For 10 crystals of space group R-3m I look for a band gap of 0.479 eV, allowing 0.100 eV. The band gap is calculated in FLEUR with WC, one candidate after another. The structures used here had been relaxed beforehand with HSE06, not with the method of the calculations themselves. For every candidate I already have the mean atomic mass, as the following table shows.

```
candidate,mean atomic mass (u)
GaAgO2,52.4
Sn2SeS3,68.8
YCuO2,46.1
AuIrS2,113.3
CaHfN2,61.6
InAgO2,63.7
CaZrN2,39.8
KGaO2,35.2
NaGaO2,31.2
AlCuO2,30.6
```

Earlier results for crystals of space group R-3m show that those with a higher mean atomic mass mostly have a smaller band gap, and I use this to guide the choice.

InAgO2 comes first and gives 0.261 eV.

Since the result lies below the target, I choose a candidate with a lower mean atomic mass. It is CaHfN2 (61.6 u), and the result is 0.422 eV.

So this is the crystal the search was meant to find.